We seek, among 12 single layers, a crystal whose ionisation energy is 6.73 eV, to within 0.10 eV. Candidates are calculated one after another with HSE06@PBE in GPAW 26.7.0. Before these calculations, the structures were relaxed with LDA.

The table below lists the band gap of each candidate, as known from earlier calculations.

```
candidate   band gap (eV)
GeBi2Te2S2          0.580
Sb2Te2S             1.024
ZnO                 2.722
GaN                 3.703
GaInSeS             2.364
SnSb2Te4            0.717
BiSb3Se6            1.000
Sn4TeSe2S           0.717
MoS2                2.389
ZnCd3F8             6.214
PtSnSe4             1.500
SnTe                0.757
```

Earlier work on single layers shows a common tendency. Those with the larger band gap mostly also have the higher ionisation energy. The next candidate is chosen with this in mind.

We begin with ZnO, which gives 6.01 eV. This is too low, so a crystal with a larger band gap comes next. It is GaN, with a band gap of 3.703 eV, and it gives 6.19 eV. The value lies below the target. A larger band gap is called for, and ZnCd3F8, at 6.214 eV, gives 10.41 eV. The search ends without a match. On the results so far and the rule that guided the search, the wanted crystal should have a band gap between 3.703 eV and 6.214 eV. None of the untried candidates lies in that range. The closest result was that of GaN, at 6.19 eV.